We want to find the share of S replaced by N at which the lattice parameter a of CdZnS2 (P3m1) comes to 3.892 Å, to within 0.006 Å, using SevenNet-0 calculations in SevenNet 0.13.0. The setup allows runs at 0, 5.56, 12.5 and 25 % only, and nothing in between.

At 12.5 %, the starting point, the result is 3.971 Å. That is too high, and one run does not tell us which way to go, so we made a second run at 5.56 %. It gives 3.992 Å. The value moved the wrong way, so the next setting is 25 %, on the other side, with a result of 3.891 Å. That meets the target of 3.892 Å within the tolerance, which ends the search after three runs. Between the runs, an interpolation suggests that 3.892 Å would be hit at about 24.84 %.